Candidates are 11 films with (010) faces. Want minimum direct gap at 0.73 eV, within 0.06 eV. PBEsol in the unnamed code, one at a time. Known from earlier runs: the mean nearest-neighbour distance of each candidate. See the table.

\begin{tabular}{lrrr}
\hline
candidate & crystal structure & film & mean nearest-neighbour distance (Å) \\
\hline
SrCaCd4Sb4(010) & C2/m & 7.0 Å & 2.90 \\
NbAlO4(010) & Pbcn & 5.6 Å & 1.80 \\
GaIn3As4(010) & Cm & 10.6 Å & 2.54 \\
NbVO5(010) & Cm & 5.5 Å & 1.74 \\
Si2CN4(010) & P2\_1/m & 4.1 Å & 1.51 \\
InAgS2(010) & Pna2\_1 & 16.3 Å & 2.46 \\
In5Sb2AsP2(010) & Cm & 8.7 Å & 2.60 \\
Si5Ge3C2(010) & Cm & 3.5 Å & 2.03 \\
CdGeN2(010) & – & 14 Å, Cd at the surface & 1.93 \\
Ag2Te(010) & P2\_1/c & 4.4 Å & 2.71 \\
AlGa4SbAs4(010) & Cm & 4.1 Å & 2.42 \\
\hline
\end{tabular}

Among films with (010) faces, earlier results link a larger mean nearest-neighbour distance to a smaller minimum direct gap in most cases. The choice follows this. First calculation, SrCaCd4Sb4(010): 0.38 eV. Too low a result points to a smaller mean nearest-neighbour distance, and Ag2Te(010), at 2.71 Å, is calculated next, yielding 0.26 eV. Wrong direction with Ag2Te(010), despite its mean nearest-neighbour distance. Keep searching. Under target, so smaller mean nearest-neighbour distance next. Candidate GaIn3As4(010), mean nearest-neighbour distance 2.54 Å. Result: 0.71 eV. This is the crystal we were looking for. The search ends.